### Searching crystals of the NiAs type for a wanted Fermi velocity

Here is how I searched 8 crystals of the NiAs type for a Fermi velocity of 3.664 ×10⁵ m/s, within 0.070 ×10⁵ m/s. The runs used PBEsol in FLEUR MaX-R8.1, one candidate at a time. I didn't relax the structures with the method used here. They had been relaxed with PBE beforehand.

These are the known mean atomic masses of the candidates:

| candidate | mean atomic mass (u) |
|---|---|
| CrTe | 89.80 |
| CoTe | 93.27 |
| MnSb | 88.35 |
| VSe | 64.96 |
| TiTe | 87.73 |
| MnAs | 64.93 |
| MnP | 42.96 |
| MnBi | 131.96 |

The choice follows a trend seen for crystals of the NiAs type: where the mean atomic mass is higher, the Fermi velocity is mostly higher too. First up was VSe. The result was 2.239 ×10⁵ m/s. Too low. Next was CrTe, with a higher mean atomic mass of 89.80 u. The result was 2.887 ×10⁵ m/s. The value was too low, so the next candidate needed a higher mean atomic mass. CoTe has 93.27 u. Its result was 3.662 ×10⁵ m/s. That matches 3.664 ×10⁵ m/s within the tolerance. This is the one. It took three runs.